We look for the biaxial strain in the (001) plane at which ZrTiNbN3 (Imm2) has a density of 7.04 g/cm³. A result within 0.01 g/cm³ of this counts as a match. All runs use CHGNet 0.3.0 in the chgnet package. The settings available to us are limited to -2.4, -1.6, -0.8 and 0 %, so the search has to stay within these values.

The first run, at -1.6 %, gives 7.00 g/cm³. Let us use what we know from physics. The current value is too low, and stretching a crystal usually lowers its density. That points us toward -2.4 %, and the calculation gives 7.03 g/cm³. This is close enough to the target of 7.04 g/cm³, so the search ends after two runs.